I am looking for a crystal among 9 crystals of space group I-4m2 whose Debye temperature is 198 K, give or take 4 K. Each candidate is calculated separately with Stillinger-Weber in LAMMPS 22 Jul 2025.

For each candidate I already have the mean atomic mass:

```
candidate   mean atomic mass (u)
ZnCd2Te2Se                 104.1
ZnCd2S3                     64.4
Zn8Te4Se3S                  81.4
Zn5Se4S                     67.5
Zn3TeSe2                    80.3
Zn2HgTe2Se                 110.9
ZnCd2Se2S                   80.0
Cd2HgTe2Se                 126.6
Hg3TeS2                    132.2
```

Earlier results for crystals of space group I-4m2 show that those with a higher mean atomic mass mostly have a lower Debye temperature. This relation guides the choice among the candidates. Starting with ZnCd2Se2S, I obtain a Debye temperature of 282 K. Since the result is above the target, I picked a crystal with a higher mean atomic mass: Zn2HgTe2Se, at 110.9 u. It gives 195 K. The result meets the target value 198 K, so this is the crystal I was looking for.